# Finding the biaxial strain in the (0001) plane that gives CrMo7N8 (P3m1) a chosen volume per atom

Which biaxial strain in the (0001) plane gives CrMo7N8 (P3m1) a volume per atom of 10.17 Å³, within 0.02 Å³? This is found by calculation, with SevenNet-l3i5 in SevenNet 0.13.0. Calculations are limited to 0, +1.2, +2.4 and +3.6 %.

Starting at +3.6 %, the value comes out at 10.47 Å³. +1.2 % is tried next because the value so far is too high and stretching a crystal usually gives it more volume. The result is 10.18 Å³. The result is within the tolerance. The search is complete after two runs.